Among 10 films with (100) faces, the task is to find one with a band gap of 2.922 eV, within 0.100 eV. Candidates were run with PBEsol in GPAW, one by one. Below, each candidate is listed with its mean nearest-neighbour distance as found in earlier calculations.

| candidate | crystal structure | film | mean nearest-neighbour distance (Å) |
|---|---|---|---|
| In4CuAu(100) | I422 | 13.6 Å | 2.748 |
| KLaTiO4(100) | P4/nmm | 7.6 Å | 2.089 |
| Co3BP2(100) | – | 8 Å, B at the surface | 2.105 |
| NbVBi2O8(100) | I-4m2 | 3.7 Å | 1.850 |
| TaPO5(100) | P4/nmm | 6.5 Å | 1.641 |
| MgZn4S5(100) | I-4 | 12.8 Å | 2.258 |
| IrO2(100) | rutile | 6.7 Å | 1.941 |
| SrAgSF(100) | P4/nmm | 4.0 Å | 2.431 |
| Ti2Cu(100) | I4/mmm | 4.3 Å | 2.592 |
| WSiGe(100) | I4mm | 6.5 Å | 2.576 |

For films with (100) faces, previous calculations suggest a simple rule: where the mean nearest-neighbour distance is larger, the band gap is mostly smaller. The next candidate is picked accordingly.

1. The first candidate is Co3BP2(100), whose band gap comes out at 0.000 eV.
2. The value falls short, which points to a crystal with a smaller mean nearest-neighbour distance. Next is TaPO5(100) (1.641 Å), giving 2.919 eV.

This crystal meets the target of 2.922 eV and is the one we wanted. The search took two runs.